## Screening crystals that contain strontium for a target elastic constant C13

Which of 11 crystals that contain strontium has an elastic constant C13 of 50 GPa, within 1 GPa? To find out, the elastic constant C13 is calculated with PET-MAD-S 1.6 in UPET, one candidate at a time. The table below gathers the mean nearest-neighbour distance of each candidate, taken from earlier calculations.

| candidate | mean nearest-neighbour distance (Å) |
|---|---|
| SrZnNF (P4/nmm) | 2.27 |
| SrPdP (P6_3/mmc) | 2.69 |
| SrHgTe2 (R-3m) | 3.17 |
| Sr4CdHgGe2 (R-3m) | 3.38 |
| SrSn2Sb2 (P-3m1) | 3.07 |
| SrMg2N2 (P-3m1) | 2.28 |
| SrMgBr4 (R-3m) | 2.83 |
| Sr2Ag2PbAs (P-6m2) | 2.94 |
| NaSrSb (P-62m) | 3.25 |
| Sr2Y2P2C (P-6m2) | 2.76 |
| Sr2TlAsI2 (P-6m2) | 3.32 |

Earlier results for crystals that contain strontium offer a useful guide: among them, a larger mean nearest-neighbour distance mostly goes with a lower elastic constant C13. That pattern shapes the choice of which candidate to try.

The search starts with Sr2TlAsI2, which gives 16 GPa. Since the value is below the target, the search moves to a crystal with a smaller mean nearest-neighbour distance, namely SrMg2N2 (2.28 Å), which gives 50 GPa. This is within the tolerance of the target value, so this crystal is the answer.